# Finding the crystal among crystals of three elements with the wanted shear modulus

Among 10 crystals of three elements, we are looking for a shear modulus of 88.7 GPa, within 6.0 GPa, calculating one candidate after another with PBEsol in VASP 6.6.1. We already have the mean nearest-neighbour distance for all candidates from earlier work, as follows.

```
candidate  structure  mean nearest-neighbour distance (Å)
La2Be3As4      P-6m2                                 2.37
Zn3BeS4        P-43m                                 2.20
TiZnIr2       P4/mmm                                 2.63
KScTe2          R-3m                                 3.06
Li2ZrN2        P-3m1                                 2.11
HfVN2         P4/mmm                                 2.16
SiSn2O4       spinel                                 1.90
SiGe2C5        I-42m                                 1.73
FePdPt2       P4/mmm                                 2.72
Li2AgAu      Heusler                                 2.66
```

Previous calculations on crystals of three elements show a pattern: where the mean nearest-neighbour distance is larger, the shear modulus is mostly lower. This steers our choice. We began with KScTe2, whose shear modulus comes out at 19.9 GPa. To bring the value up to the target, we chose a crystal with a smaller mean nearest-neighbour distance, namely TiZnIr2 at 2.63 Å. The result is 91.5 GPa. This is the one we were looking for, found after two runs.